## Screening sheets that contain germanium for a given band gap

Which of 9 sheets that contain germanium has a band gap of 2.1 eV, within 0.1 eV? We answer this by calculating the band gap of one candidate after another with PBE in GPAW. The following table lists the mean nearest-neighbour distance of the candidates, taken from earlier calculations.

```
candidate    mean nearest-neighbour distance (Å)
ZnGeO2                                      2.02
Sc2Ge2S5                                    2.61
CrMoGe2Te6                                  2.62
SiGe3C4                                     1.83
CrMoGe2S6                                   2.32
CrMoGe2Se6                                  2.45
GeSn2S6                                     2.48
GeSn2Te5Se                                  2.83
Cd3GeTeSe2S                                 2.72
```

The choice of candidates follows a trend from earlier results for sheets that contain germanium: a larger mean nearest-neighbour distance mostly comes with a smaller band gap.

We start with GeSn2Te5Se, which gives 0.0 eV. This is below the target, so a crystal with a smaller mean nearest-neighbour distance is next: ZnGeO2, with 2.02 Å. It gives 1.8 eV. Drawing a straight line through the last two points gives a mean nearest-neighbour distance of about 1.89 Å for the target. SiGe3C4, with 1.83 Å, is the nearest of those left and gives 2.2 eV. This matches the target of 2.1 eV, so the search ends with this crystal.